Which of the crystals with the rock-salt structure has the Debye temperature we want?

Calculations with r2SCAN in VASP are made one candidate at a time, to find which of 14 crystals with the rock-salt structure has a Debye temperature of 361.98 K, within 20.00 K. For every candidate, the mean nearest-neighbour distance is known from previous calculations:

```
candidate  mean nearest-neighbour distance (Å)
AlP                                      2.521
NaI                                      3.219
InP                                      2.747
PbO                                      2.610
RbF                                      2.818
YO                                       2.398
YP                                       2.841
EuO                                      2.518
CsCl                                     3.503
InN                                      2.331
CdSe                                     2.847
LiF                                      1.994
TaSi                                     2.566
YSb                                      3.106
```

Guided by earlier results for crystals with the rock-salt structure, the search relies on the finding that those with a larger mean nearest-neighbour distance mostly show a lower Debye temperature.

The search starts with InP, which gives 320.93 K.

Below the target, then. Next in line is PbO, chosen for its smaller mean nearest-neighbour distance of 2.610 Å, and it gives 252.06 K.

Against expectation, PbO lands further from the target. Clearly mean nearest-neighbour distance alone does not decide the outcome, and the search continues. Since the value is below the target, YO follows, its mean nearest-neighbour distance of 2.398 Å being smaller. It returns 517.81 K.

Joining the last two results with a straight line points to a mean nearest-neighbour distance of roughly 2.522 Å. That makes AlP, with 2.521 Å, the next choice. It returns 566.84 K.

With AlP, the value drifts away from the target despite the rule of thumb. So mean nearest-neighbour distance is only part of the picture, and the search carries on. Since the value is above the target, TaSi follows, its mean nearest-neighbour distance of 2.566 Å being larger. It returns 360.02 K.

That matches the target of 361.98 K, so this crystal is the one sought.